For Al2CS (R3m), the thickness of a film with (11-20) faces is varied until the surface energy equals 1.205 J/m² within 0.002 J/m². Each run is a PBE calculation in CP2K. Calculations can be carried out for 5.2, 6.9, 8.7 and 10.4 Å only, and at no other setting.

Starting at 5.2 Å, the calculation gives 1.344 J/m².

Result of the first run, made at an extreme setting: too high. This leaves settings on one side only. 6.9 Å is run next and gives 1.209 J/m².

The result moved toward the target but did not reach it, so the search continues to 10.4 Å, which gives 1.187 J/m².

With the target between the results at 6.9 Å and 10.4 Å, the intermediate setting 8.7 Å is run next and gives 1.205 J/m².

This is within tolerance of the target, and the search ends.

Runs described above, in the order in which they were made:

| thickness (Å) | surface energy (J/m²) |
|---|---|
| 5.2 | 1.344 |
| 6.9 | 1.209 |
| 10.4 | 1.187 |
| 8.7 | 1.205 |